# Determination of the biaxial strain in the (001) plane that gives PdPtSe2S2 (P2_1/c) a prescribed volume per atom

The volume per atom of PdPtSe2S2 (P2_1/c) depends on the biaxial strain in the (001) plane. The setting at which it reaches 20.739 Å³, within 0.060 Å³, is located here by calculations with PBEsol in VASP. Calculations can be performed only at the following settings: -0.8, 0, +0.8 and +1.6 %.

At +1.6 %, the starting point, the result is 21.496 Å³. The next run uses +0.8 % and gives 21.200 Å³. This setting was chosen because the value so far was too high, and stretching a crystal usually gives it more volume. According to a straight line through the last two points, the target lies at about −0.45 %. Of the available settings, −0.8 % is nearest. It yields 20.622 Å³. The target is bracketed by the runs at −0.8 % and +0.8 %. A run at the intermediate setting 0 % yields 20.909 Å³. For the neighbouring settings −0.8 % and 0 %, the results lie on either side of the target of 20.739 Å³. Neither is close enough to it. A linear estimate puts the target at about −0.47 %, and the closest of the available settings is −0.8 %, which gives 20.622 Å³.